**Search over strain along [11-20] under uniaxial stress for a wanted volume per atom of Mg3Zn2CdO6 (P3m1)**

At which strain along [11-20] under uniaxial stress does the volume per atom of Mg3Zn2CdO6 (P3m1) come to 12.998 Å³, within 0.004 Å³? Calculations with PBE, run in VASP 6.6.1, are used to settle this. No runs can be made between the listed settings, which are -1, -0.5, 0, +0.5 and +1 %.

The search begins at +1 %, where the calculation gives 13.035 Å³. The latest result is too high. The next setting is taken from the side indicated by the fact that stretching a crystal usually gives it more volume, so the search proceeds to +0.5 %, where the value is 13.016 Å³. Drawing a straight line through the two most recent results puts the target near +0.03 %, so the next run uses the closest available setting, 0 %, and obtains 12.997 Å³. With this, the target of 12.998 Å³ is met within the tolerance, and no further runs are needed.